At which biaxial strain in the (110) plane does the density of AlPd (CsCl type) reach 7.81 g/cm³, within 0.01 g/cm³? PBEsol calculations in SIESTA 5.4.2 answer this. Calculations are available only at -1, -0.5, 0, +0.5 and +1 %.

A first calculation at +0.5 % yields 7.76 g/cm³. So far the value is too low. It is known that stretching a crystal usually lowers its density. Accordingly −0.5 % is tried next and yields 7.85 g/cm³. A straight line through the last two runs reaches the target at about −0.06 %. The nearest available setting, 0 %, gives 7.81 g/cm³. This satisfies the tolerance. No more settings are tried.